## Adjusting biaxial strain in the (100) plane to reach a target density in Zr2HfN3 (Immm)

This search looks for the biaxial strain in the (100) plane that brings the density of Zr2HfN3 (Immm) to 9.249 g/cm³ within 0.020 g/cm³. All runs use r2SCAN in the unnamed code. For now, the runs are limited to the settings -1, 0, +1 and +2 %.

The first run, at 0 %, gives 9.368 g/cm³. At present the value is too high. Physics tells us that stretching a crystal usually lowers its density, so +1 % comes next. Its result is 9.244 g/cm³. The search is complete after two runs, since the value meets the tolerance.